Search among crystals of space group R-3m for a given elastic constant C33

A crystal with an elastic constant C33 of 85.4 GPa (tolerance 20.0 GPa) is sought among 12 crystals of space group R-3m. Each candidate is calculated in turn, using PBEsol in the unnamed code. From earlier calculations, the volume per atom is available for every candidate. These values are tabulated below.

| candidate | volume per atom (Å³) |
|---|---|
| GePb4Te5 | 31.797 |
| AlCu | 13.286 |
| LaZrN2 | 14.235 |
| Sc2AlIn2N5 | 11.143 |
| Pd5Pt3 | 14.691 |
| Ti3Co4Pt | 12.414 |
| ScZrN2 | 11.455 |
| SrNiCl6 | 23.182 |
| YZrN2 | 12.847 |
| TiV2C2 | 10.352 |
| CuAgSn | 18.791 |
| AlGaAu2O4 | 11.508 |

The selection was guided by earlier results for crystals of space group R-3m, according to which those with a larger volume per atom mostly have a lower elastic constant C33.

The first candidate is YZrN2. Its elastic constant C33 comes out as 414.1 GPa.

The value exceeds the target. A larger volume per atom is chosen, that of SrNiCl6 (23.182 Å³), giving 80.7 GPa.

Result accepted: SrNiCl6, with 80.7 GPa against a target of 85.4 GPa, after two runs in all.